# Finding the biaxial strain in the (001) plane at which LiF (rock salt) reaches a target band gap

The aim of this numerical experiment is to find the biaxial strain in the (001) plane at which the band gap of LiF (rock salt) reaches 8.52 eV, within 0.01 eV, using PBE calculations in SIESTA 5.4.2. Only the settings -0.5, 0, +0.5 and +1 % are admissible in the runs, which means that the search proceeds over these values alone.

Starting at −0.5 %, we obtain 8.64 eV. With the first run placed at the outermost setting and its result above the target, every remaining candidate lies on one side. The next step is 0 %, and it gives 8.58 eV. Fitting a straight line to the last two results suggests a setting of about +0.50 %. The run at +0.5 %, which is closest to this estimate, gives 8.52 eV. With this value inside the tolerance, the search is complete after three runs.